Target: a work function of 4.89 eV, tolerance 0.09 eV, among 14 films with (111) faces that contain cobalt. The calculations use PBE in GPAW and treat one candidate at a time.

Earlier calculations give the mean nearest-neighbour distance of each candidate:

```
candidate	crystal structure	film	mean nearest-neighbour distance (Å)
TiCo2Si3(111)	–	12 Å, Ti at the surface	2.32
Co2WSi3(111)	–	12 Å, W at the surface	2.32
TaCo3(111)	Cu3Au type	10.5 Å	2.52
V2Co3Si4(111)	–	9 Å, V at the surface	2.31
Co2CuSi3(111)	–	12 Å, Cu at the surface	2.30
CoRh(111)	–	8 Å, Rh at the surface	2.49
CoNi(111)	–	8 Å, Ni at the surface	2.47
Ti2Co3Si4(111)	–	9 Å, Ti at the surface	2.31
CoRu(111)	–	8 Å, Ru at the surface	2.49
VCo2Si3(111)	–	12 Å, V at the surface	2.32
Co3Cu2(111)	–	10 Å, Cu at the surface	2.44
Co3Cu2Si4(111)	–	9 Å, Cu at the surface	2.28
Co3Ru2(111)	–	10 Å, Ru at the surface	2.44
Co(111)	fcc	10.2 Å	2.46
```

For films with (111) faces that contain cobalt, earlier results link a larger mean nearest-neighbour distance to a larger work function in most cases. The search uses this to pick candidates.

1. For V2Co3Si4(111), the first candidate, the calculation gives 3.29 eV.
2. That is too low, so the next candidate has a larger mean nearest-neighbour distance: CoNi(111), at 2.47 Å. It gives 4.89 eV.

This is the crystal sought. The search takes two runs in all.